Which share of Si replaced by Sn gives Mg2Si (antifluorite) a maximum zone-centre vibration frequency of 312.9 cm⁻¹, within 2.0 cm⁻¹? Calculations with PBEsol, carried out in VASP 6.6.1, settle this. No settings other than 0, 25, 50, 75 and 100 % can be run.

The initial run is made at 0 % and gives 335.6 cm⁻¹. The opening run, at an outermost setting, returned a value above the target. All remaining candidates lie on one side of it. The search continues with 50 %, which gives 311.6 cm⁻¹. This meets the target of 312.9 cm⁻¹ within the tolerance. Two runs were needed in total. Interpolation between the calculated points gives about 47.3 % for a value of exactly 312.9 cm⁻¹.